At which thickness of a film with (010) faces would the minimum direct gap of MgZn2O3 (Imm2) come to 2.61 eV, within 0.03 eV? This was determined by r2SCAN calculations in the unnamed plane-wave code. Runs were possible only at the following settings: 4.9, 9.8, 14.7 and 19.6 Å.

Starting at 14.7 Å, the calculated value was 2.15 eV. The value was below the target. Since one run gave no direction, a second run followed at 9.8 Å, giving 2.29 eV. Continuing in the same direction, the next run was made at 4.9 Å. The result was 2.62 eV. This met the tolerance, and no further runs were needed. In total, three runs were made.